**GaN (wurtzite): setting the band gap by biaxial strain in the (0001) plane**

Calculations in VASP with G0W0@PBE are used here. They should find the biaxial strain in the (0001) plane at which GaN (wurtzite) reaches a band gap of 2.907 eV, within 0.020 eV. Structure relaxation was done separately, with PBE. Each run must use one of the listed settings. These are -2, -1, 0, +1 and +2 %.

First try: 0 %. This gives 2.826 eV. Too low, then. With one run, the direction is not yet clear. We try +1 % next and get 2.661 eV.

Wrong direction. We turn around and try -1 %, which gives 2.900 eV. Close enough. The target of 2.907 eV is reached, and the search ends after three runs.